Here the biaxial strain in the (001) plane is varied until the calculated density of LuN (rock salt) lies within 0.02 g/cm³ of 12.20 g/cm³. All runs use PBEsol in GPAW. Calculations are limited to a fixed set of settings, namely -0.8, 0, +0.8 and +1.6 %.

Starting at 0 %, the workflow obtains 12.05 g/cm³. It is known that stretching a crystal usually lowers its density. With the value so far too low, the workflow continues on the side this indicates and calculates -0.8 %, which yields 12.21 g/cm³. Since the result falls inside the tolerance, the search is complete after two runs.